# BAs (zinc blende) and the biaxial strain in the (111) plane needed for a target basal-plane lattice thermal conductivity at 300 K

To find where the basal-plane lattice thermal conductivity at 300 K of BAs (zinc blende) comes to 690.56 W/(m K), within 10.00 W/(m K), we vary the biaxial strain in the (111) plane and calculate each setting with PET-OMAD-S in UPET. Only the settings -2.4, -1.2, +1.2 and +2.4 % are available for calculation.

We start at +2.4 % and obtain 730.76 W/(m K). The search starts at an extreme setting, and the value there is too high. That leaves only one direction to go. Setting −1.2 % comes next and yields 663.86 W/(m K). A linear estimate from the last two results points to about +0.2 %. We run the closest setting, +1.2 %, and get 725.11 W/(m K). Neither −1.2 % nor +1.2 % hits the target within the tolerance, although these neighbouring settings bracket 690.56 W/(m K). The closest result belongs to −1.2 %, at 663.86 W/(m K). Drawing a straight line between the two gives an estimate of about −0.2 % for where the target lies.